Tuning the mean nearest-neighbour distance of SrCaO2 (R-3m) through the biaxial strain in the (0001) plane

To find the biaxial strain in the (0001) plane at which SrCaO2 (R-3m) attains a mean nearest-neighbour distance of 2.4895 Å, within 0.0020 Å, we performed a series of PET-OMat-S+D3(BJ) calculations with UPET 0.3.1. Since runs are possible only at -2, -1, 0, +1 and +2 %, the answer is restricted to these values.

We began at 0 %, where the calculation yields 2.4658 Å. It is known that stretching a crystal usually moves its atoms apart. As the current result was too low, this pointed to +2 % as the next setting, and the run there gave 2.4901 Å.

The result is thus within the tolerance, and the search concluded after two runs in total. An interpolation between the calculated points places the exact value of 2.4895 Å at approximately +1.95 %.